Matching a target electron–phonon coupling constant within a set of crystals that contain tellurium

The goal is an electron–phonon coupling constant of 0.54, within 0.02, among 12 crystals that contain tellurium. The candidates are calculated one by one with r2SCAN in the unnamed code. We start from the Drude plasma energy of each candidate, which earlier calculations provide, as shown in the following table.

```json
[
  {"candidate": "PdPtTe4", "structure": "P-3m1", "Drude plasma energy (eV)": 4.4},
  {"candidate": "SiTe2", "structure": "CdI2 type", "Drude plasma energy (eV)": 3.5},
  {"candidate": "InTe", "structure": "rock salt", "Drude plasma energy (eV)": 6.6},
  {"candidate": "Sc2AsTe", "structure": "R-3m", "Drude plasma energy (eV)": 3.8},
  {"candidate": "PtTeSe", "structure": "P3m1", "Drude plasma energy (eV)": 2.5},
  {"candidate": "NiTeSe", "structure": "P3m1", "Drude plasma energy (eV)": 4.3},
  {"candidate": "NiTe", "structure": "NiAs type", "Drude plasma energy (eV)": 5.8},
  {"candidate": "ScTe", "structure": "NiAs type", "Drude plasma energy (eV)": 3.1},
  {"candidate": "LaTe", "structure": "rock salt", "Drude plasma energy (eV)": 4.9},
  {"candidate": "GaTe", "structure": "rock salt", "Drude plasma energy (eV)": 7.6},
  {"candidate": "PdTeSe", "structure": "P3m1", "Drude plasma energy (eV)": 4.7},
  {"candidate": "CoTe2", "structure": "CdI2 type", "Drude plasma energy (eV)": 4.5}
]
```

To pick candidates, we rely on what earlier results for crystals that contain tellurium show: those with a higher Drude plasma energy mostly also have a larger electron–phonon coupling constant.

Starting with ScTe, the electron–phonon coupling constant is 0.35.

Below target. The next choice is PdPtTe4, with a higher Drude plasma energy of 4.4 eV. Its result is 0.46.

Drawing a straight line through the two latest results suggests a Drude plasma energy of roughly 5.3 eV. The closest remaining crystal is LaTe, at 4.9 eV, which yields 0.50.

The linear estimate from the last two results is a Drude plasma energy of about 5.4 eV, so we take NiTe, whose Drude plasma energy of 5.8 eV is nearest among those left. It gives 0.53.

This crystal therefore fulfils the search, which ends after four runs.